Target: mean nearest-neighbour distance of VAl3 (I4/mmm) at 2.640 Å ± 0.001 Å. Variable: strain along [110] under uniaxial stress. Method PET-OMAD-S, program UPET. Runs are available only at 0, +1.5, +3 and +4.5 %.

Run 1, at +1.5 %: 2.636 Å. Too low. One run does not show the direction, so a second run at +4.5 %: 2.630 Å. Estimate by straight line: -0.5 %. Next run at 0 %: 2.640 Å. 0 % gives 2.640 Å, which meets the target of 2.640 Å. Three runs in total.